Selecting one of the crystals that contain molybdenum by its minimum direct gap

Which of 16 crystals that contain molybdenum has a minimum direct gap of 3.2 eV, within 0.1 eV? The minimum direct gap is calculated for one candidate at a time, with optB88-vdW in VASP 6.6.1. The crystal structures had been relaxed with PBE+D3(BJ) before these calculations. For all candidates, the mean atomic mass is known in advance. The values are as follows.

| candidate | structure | mean atomic mass (u) |
|---|---|---|
| WMoSe2S2 | P-6m2 | 84 |
| MoSeS | R3m | 69 |
| Mo3Se5S | Cm | 79 |
| Mo4SeS7 | P3m1 | 57 |
| CdMoTeO6 | P-42_1m | 48 |
| WMoS4 | C2/m | 68 |
| Mo2TeS3 | Cm | 69 |
| WMoSe3S | P3m1 | 91 |
| MoS2 | R3m | 53 |
| WMoTe2Se2 | Pm | 115 |
| WMoSe4 | Cm | 99 |
| W3MoSe6S2 | P3m1 | 99 |
| Mo2SeS3 | C2/m | 61 |
| MoSeS | P3m1 | 69 |
| WMoS4 | Pmma | 68 |
| WMoSe2S2 | P3m1 | 84 |

Among crystals that contain molybdenum, a higher mean atomic mass mostly goes with a smaller minimum direct gap, according to earlier results. The search made use of this.

1. The search starts with WMoS4 (Pmma). The result is 1.4 eV.
2. The result is too low. The next crystal, CdMoTeO6, has a lower mean atomic mass of 48 u. It yields 3.2 eV.

The crystal meets the condition. The search took two runs.